### Adjusting the pressure to obtain a chosen minimum optical phonon frequency for ScAl3N4 (Pm-3m)

Using VASP with PBE, runs at several settings were made to find the pressure at which the minimum optical phonon frequency of ScAl3N4 (Pm-3m) is 261.1 cm⁻¹, within 0.7 cm⁻¹. Only the settings 0, 4, 8 and 12 GPa were available for the runs.

At 4 GPa, the first calculation gives 253.7 cm⁻¹. As the value so far is too low and one run gives no direction, a second calculation at 12 GPa was carried out, with the result 261.5 cm⁻¹. This is close enough to the target of 261.1 cm⁻¹, so the search ended after two runs.